Among 9 crystals that contain nitrogen, we searched for one with a mean nearest-neighbour distance of 1.8654 Å, within 0.0200 Å, calculating the mean nearest-neighbour distance with PBEsol in Quantum ESPRESSO 7.5 for one candidate at a time. For all candidates, the mean atomic mass was available beforehand and is listed below.

\begin{tabular}{lr}
\hline
candidate & mean atomic mass (u) \\
\hline
ZnGeN2 (R3m) & 41.51 \\
TiNbCN (P3m1) & 41.70 \\
TaNb3N4 (P2\_1/m) & 64.46 \\
Zr5C2N3 (R-3m) & 52.22 \\
Al3Ga2BN6 (P31m) & 26.27 \\
HfSi3Ge2N8 (C2) & 37.15 \\
Al2GaInN4 (P4/mmm) & 36.82 \\
Ga8AsN7 (P3m1) & 45.67 \\
Ga4AsPN2 (P2\_1) & 51.60 \\
\hline
\end{tabular}

The selection relied on a trend observed earlier for crystals that contain nitrogen: where the mean atomic mass was higher, the mean nearest-neighbour distance was mostly larger as well. For Ga4AsPN2, calculated first, the mean nearest-neighbour distance came out as 2.0675 Å. This result was too high, so a crystal with a lower mean atomic mass was taken next: HfSi3Ge2N8, with 37.15 u, gave 1.7698 Å. The last two results, joined by a straight line, pointed to a mean atomic mass of about 41.79 u. Among those left, TiNbCN was closest at 41.70 u, and it gave 2.1878 Å. Since the value exceeded the target, the next candidate was chosen with a lower mean atomic mass. The calculation for ZnGeN2 (41.51 u) yielded 1.8723 Å. This crystal was therefore identified as the one sought, and the search ended after four runs.